**Finding the strain along [001] under uniaxial stress at which Zn7HgTe7Se (Pm) reaches a given density**

In this exercise we look for the strain along [001] under uniaxial stress at which Zn7HgTe7Se (Pm) has a density of 5.938 g/cm³, within 0.006 g/cm³. The calculations are done with r2SCAN in VASP 6.6.1. The setting cannot be varied freely here, because results can be obtained at -2, -1, 0, +1 and +2 % and at no other values.

At 0 %, the starting point, the result is 5.910 g/cm³. At this stage the value is too low. It is known that stretching a crystal usually lowers its density, and so the setting −2 % should bring the value closer to the target. The run gives 5.971 g/cm³. A straight line through the last two runs reaches the target at about −0.9 %. The nearest available setting is −1 %, and it gives 5.941 g/cm³. This falls within the tolerance, and with it the search ends after three runs in all.